The target is a Debye temperature of 584.77 K ± 20.00 K for CuRhO2 (R-3m). The share of Rh replaced by Al is varied and each setting is evaluated with PBEsol in VASP. Calculations are available only at the following settings: 0, 33.3, 66.7 and 100 %.

At 66.7 %, the initial calculation yields 524.85 K. The result is below the target. A single run does not indicate the direction, so 33.3 % is tested next, giving 437.08 K. Taking the last two results as linear gives about 90 % for the target. The nearest available setting is 100 %, with 621.09 K. No available setting reproduces 584.77 K within the tolerance. The results for 66.7 % and 100 %, which are neighbours, lie on either side of it. Of the two, 100 % is closer, at 621.09 K. A linear estimate between them gives about 87 %.